**The biaxial strain in the (11-20) plane at which Mg2Mn3AlSe8 (R-3m) attains a chosen density**

For Mg2Mn3AlSe8 (R-3m), we searched for the biaxial strain in the (11-20) plane that brings the density to 4.53 g/cm³, allowing a deviation of 0.01 g/cm³, using MACE-MPA-0 as implemented in MACE. Runs are available at -1, 0, +1 and +2 % and at no other settings.

Our first calculation was done at +1 %. It yields 4.44 g/cm³.

The value so far is too low. Since stretching a crystal usually lowers its density, the next run moved to 0 %, which gave 4.48 g/cm³.

From a straight line through the last pair of results, the target should be reached near −1.2 %. The nearest setting available to us is −1 %, and it yields 4.53 g/cm³.

This is close enough to 4.53 g/cm³ to satisfy the tolerance, and the search stops at this point.